This section follows a search for the biaxial strain in the (010) plane at which the band gap of MgZnO2 (Pmmn) equals 2.451 eV within 0.020 eV, using PBEsol in VASP. It is worth keeping in mind that the runs are limited to a fixed set of settings, namely -2, -1, 0, +1 and +2 %.

Our first run is at 0 %. It gives 2.318 eV. This value lies below the target. One run alone does not tell us in which direction to go, so we try −2 % next and obtain 2.579 eV. A straight line through the last two runs reaches the target at about −1.0 %. The nearest setting available is −1 %, which gives 2.438 eV. This agrees with the target within the tolerance, which concludes the search.